**Matching a required band gap within crystals that contain antimony**

Which of 12 crystals that contain antimony has a band gap of 0.67 eV within 0.10 eV? Candidates are calculated one at a time with r2SCAN+D3(BJ) in the unnamed plane-wave code. Before these calculations, all structures had been relaxed with r2SCAN. The table below gives the mean atomic mass of every candidate, which is known beforehand.

```
candidate,structure,mean atomic mass (u)
Ga3SbAsP,Imm2,73
AlGaIn2Sb4,Cm,102
Al2GaInSbAs3,P1,73
Sc2NbSbO8,Cm,36
NbGa2SbO8,Cm,40
Ga3In3Sb2As2P2,Pmm2,84
Sr2GaSbO6,I4/m,46
Ga5Sb2P3,R3m,69
In5Sb2P3,R3m,91
Ga3InSb2As2,P3m1,90
KNa2SbS4,I-42m,42
NbIn2SbO8,Cm,48
```

For crystals that contain antimony, earlier results show that those with a higher mean atomic mass mostly have a smaller band gap. The next candidate is chosen on this basis. Sr2GaSbO6 is calculated first. Its band gap is 2.25 eV. To bring the value down, a crystal with a higher mean atomic mass is taken: Ga3SbAsP, at 73 u. Its result is 0.68 eV. This crystal meets the target of 0.67 eV within tolerance. The search ends after two runs.